## Finding the strain along [110] under uniaxial stress that gives ZnSe (zinc blende) the wanted minimum direct gap

Goal: find the strain along [110] under uniaxial stress that brings the minimum direct gap of ZnSe (zinc blende) to 1.119 eV, give or take 0.009 eV. Method: PBEsol, code: FLEUR MaX-R8.1. The atomic positions and cell shapes used here were obtained earlier with r2SCAN. Only 0, +1.5, +3 and +4.5 % are available as settings for a run.

Our first setting is 0 %. It gives 1.178 eV. Because the first run already used an extreme setting and its value was too high, the search can only move in one direction. We tried +1.5 % next, which gives 1.116 eV. That is within the tolerance, so the search ends here.